Finding a target density of states near the Fermi level among crystals that contain zirconium

This search looked among 17 crystals that contain zirconium for one with a density of states near the Fermi level of 0.53 states/eV per atom, within 0.02 states/eV per atom. Candidates were calculated one after another using r2SCAN+rVV10 in VASP 6.6.1. The crystal structures had been relaxed with PBE before these calculations. The mean atomic mass of every candidate was already known and is listed below.

| candidate | structure | mean atomic mass (u) |
|---|---|---|
| ZrTa3Si4 | Pmm2 | 93 |
| Zr6Ga2Pt | P-62m | 98 |
| ZrHfMn | Imma | 108 |
| ZrTi3Si4 | Pmm2 | 43 |
| LaZrFe4Si4 | C2/m | 57 |
| ZrHfWN3 | P3m1 | 83 |
| ZrTiSi2 | Cmmm | 49 |
| Zr2TiN3 | I4/mmm | 45 |
| ZrRuC | P-62m | 68 |
| ZrNbMn | Imma | 80 |
| ZrHfVO6 | P3m1 | 46 |
| ZrHfSi2 | Pmmm | 81 |
| Zr4Hf3Pb | Pmm2 | 138 |
| ZrHfNb3CN4 | Imm2 | 62 |
| ZrTaN2 | P3m1 | 75 |
| ZrAl2Pb | Pmm2 | 88 |
| ZrTaSiC | R3m | 78 |

In earlier results for crystals that contain zirconium, those with a higher mean atomic mass mostly also had a higher density of states near the Fermi level, and this trend guided the search. The search began with ZrTaN2, whose density of states near the Fermi level came out as 0.68 states/eV per atom. This was too high, so a crystal with a lower mean atomic mass came next: LaZrFe4Si4, with a mean atomic mass of 57 u. It gave 0.71 states/eV per atom. The result for LaZrFe4Si4 moved away from the target, against the rule of thumb, so the mean atomic mass was not all that mattered. The search continued. Being too high, this pointed to a crystal with a lower mean atomic mass. The choice was ZrTi3Si4, with 43 u, and it gave 0.43 states/eV per atom. A straight line through the last two results put the target at a mean atomic mass of about 48 u. Of the crystals left, ZrTiSi2 came nearest (49 u), and it gave 0.52 states/eV per atom. The search ended here, since this crystal was the one being looked for.